## Selecting a crystal with a target substitution energy from nitrogen-doped crystals

We searched 10 nitrogen-doped crystals for a crystal whose substitution energy equals 3.614 eV to within 0.100 eV, calculating one candidate at a time with PBEsol in VASP 6.6.1.

Values of the change in volume per atom from earlier calculations are given for all candidates in the table that follows.

```
candidate,crystal structure,defect,change in volume (%)
ReW2O9,Cmmm,"N-doped, cell of 24 atoms",1.117
In4SbP3,P-43m,"N-doped, cell of 32 atoms",-2.900
GaInSbP,P3m1,"N-doped, cell of 32 atoms",-3.009
VPbO3,P4mm,"N-doped, cell of 30 atoms",-1.513
HfO2,P4_2/mnm,"N-doped, cell of 24 atoms",0.842
SrPd3O4,Pm-3n,"N-doped, cell of 32 atoms",-0.032
Ga2CO,P3m1,"N-doped, cell of 36 atoms",-0.253
Li2MgSi,P-43m,"N-doped, cell of 32 atoms",-2.002
Si7Ge,Pm,"N-doped, cell of 32 atoms",-4.613
Ca3PbO,Pm-3m,"N-doped, cell of 35 atoms",0.502
```

For nitrogen-doped crystals, previous results indicated that a larger change in volume per atom was mostly accompanied by a higher substitution energy. This trend was used to choose the next candidate.

The first candidate was N-doped Li2MgSi, for which the substitution energy came out as 0.851 eV.

The next candidate, N-doped Ca3PbO, was chosen for its larger change in volume per atom of 0.502 %, because the previous value was too low. It gave 3.555 eV.

This value agreed with the target of 3.614 eV within the tolerance, and the crystal was taken as the one sought.